Finding a target band gap among crystals that contain magnesium

We now ask which of 11 crystals that contain magnesium has a band gap of 3.0 eV, within 0.2 eV. The band gap is calculated with PBE in VASP, one candidate at a time.

The table below summarizes the mean nearest-neighbour distance of each candidate, taken from earlier calculations.

```
candidate,structure,mean nearest-neighbour distance (Å)
CaMgWMoO8,I-4,1.90
Mg2Zn2SeS3,Amm2,2.41
CaLi2MgP2O8,P-3,1.72
MgZnSiSnN4,I-4,1.89
MgZnSi,P-6m2,2.58
Mg4ZnTe3S2,R3m,2.59
MgGe2PbN4,Cm,1.94
Mg2ZnAu3,R-3m,2.75
Mg3CO,Cmme,2.19
MgZn5As4,P-42m,2.57
Mg2B2O5,P-1,1.51
```

Earlier results for crystals that contain magnesium show that those with a larger mean nearest-neighbour distance mostly have a smaller band gap. We use this to guide the choice of candidates. We start the search with MgZnSi and obtain 0.0 eV. Since the value is too low, the next candidate should have a smaller mean nearest-neighbour distance. We take CaMgWMoO8, with 1.90 Å, which gives 3.1 eV. This crystal is the one we were looking for, so the search ends here.